Using Quantum ESPRESSO with PBE, several runs were made to find the pressure at which Na2PtO6 (R-3) has a mean nearest-neighbour distance of 1.7304 Å, allowing a difference of 0.0008 Å. Calculations can only be carried out at the following settings: 0, 1.5, 3 and 6 GPa.

At 0 GPa, the first calculation gives 1.7349 Å. The current result is too high. From physics it is known that pressure usually brings the atoms closer together. Following this, the next run used 3 GPa and gave 1.7264 Å. A straight line through the last two runs reaches the target at about 1.6 GPa. The nearest setting available is 1.5 GPa, which gives 1.7305 Å. This result is close enough to the target of 1.7304 Å, and the search stops after three runs.